We look for a crystal among 12 films with (10-10) faces that contain silicon with a work function of 4.87 eV. A deviation of up to 0.05 eV is accepted. Each candidate is calculated separately with the unnamed code at the PBEsol level.

Earlier calculations give the mean nearest-neighbour distance of each candidate. The table below lists them.

```
candidate           crystal structure                     film  mean nearest-neighbour distance (Å)
TiReSi(10-10)                   P-62m                   13.7 Å                                 2.48
Co2PtSi6(10-10)                 P-3m1                    6.6 Å                                 2.28
Sc2CdCu3Si3(10-10)                  –  11 Å, Cd at the surface                                 2.52
Pt2Si(10-10)                    P-62m                   11.2 Å                                 2.40
LiSc2Cu3Si3(10-10)                  –  11 Å, Li at the surface                                 2.50
Si3Ge6SnPb2(10-10)               P31m                   12.4 Å                                 2.49
Pd2Si(10-10)                    P-62m                   11.2 Å                                 2.41
MgSc2Cu3Si3(10-10)                  –  11 Å, Mg at the surface                                 2.53
Co2PdSi6(10-10)                 P-3m1                    6.5 Å                                 2.28
Ti2ReWSi2(10-10)                    –    8 Å, W at the surface                                 2.49
Zr3Ti3SiGe2(10-10)              P-62m                   12.1 Å                                 2.64
MnAl2Si(10-10)               P6_3/mmc                   10.3 Å                                 2.44
```

Among films with (10-10) faces that contain silicon, a larger mean nearest-neighbour distance mostly goes with a smaller work function. This comes from earlier results. It helps us pick the next candidate.

1. The first candidate is LiSc2Cu3Si3(10-10). Its work function comes out as 3.82 eV.
2. The value falls short. Co2PtSi6(10-10) has a smaller mean nearest-neighbour distance, namely 2.28 Å. We calculate it and get 4.94 eV.
3. The result is above the target. The next candidate should have a larger mean nearest-neighbour distance. We take Pd2Si(10-10), whose mean nearest-neighbour distance is 2.41 Å, and get 4.84 eV.

This crystal matches the target within the tolerance. The search is done.